## Sheets that contain germanium screened for a given electron affinity

We searched 15 sheets that contain germanium for one with an electron affinity of 4.2 eV, within 0.1 eV, calculating the electron affinity of each candidate in turn with rev-vdW-DF2 in VASP 6.6.1. The table below gives the mean nearest-neighbour distance for each candidate, taken from calculations made earlier.

\begin{tabular}{lrr}
\hline
candidate & form & mean nearest-neighbour distance (Å) \\
\hline
GeBi2Te4 & single layer & 3.04 \\
GeSnSe2 & single layer & 2.63 \\
GeS & single layer & 2.42 \\
GeBi2Te2Se2 & single layer & 2.92 \\
Ge3Sb2O9 & single layer & 1.79 \\
GeBiSbTe4 & 2 layers & 3.02 \\
GeO & 2 layers & 2.08 \\
GeSnSb4Te8 & single layer & 3.02 \\
GeI2 & 2 layers & 3.02 \\
GeSb2Te3Se & single layer & 2.93 \\
Ge4TeSeS2 & single layer & 2.52 \\
Ge2BrN & single layer & 2.18 \\
GeSnBi4Te8 & single layer & 3.06 \\
GeSnTeSe & 2 layers & 2.72 \\
Ge2Bi3SbTe8 & single layer & 3.01 \\
\hline
\end{tabular}

We used a trend seen in earlier results for sheets that contain germanium: a larger mean nearest-neighbour distance mostly went with a larger electron affinity. Ge4TeSeS2 was taken first, and its electron affinity came out at 3.5 eV. The result was below the target, and we moved to a larger mean nearest-neighbour distance with GeSb2Te3Se (2.93 Å), which gave 4.9 eV. A straight line through the last two results put the target at a mean nearest-neighbour distance of about 2.73 Å. Of the candidates left, GeSnTeSe came nearest, at 2.72 Å, and it gave 4.1 eV. This crystal met the requirement, and no further candidates were checked.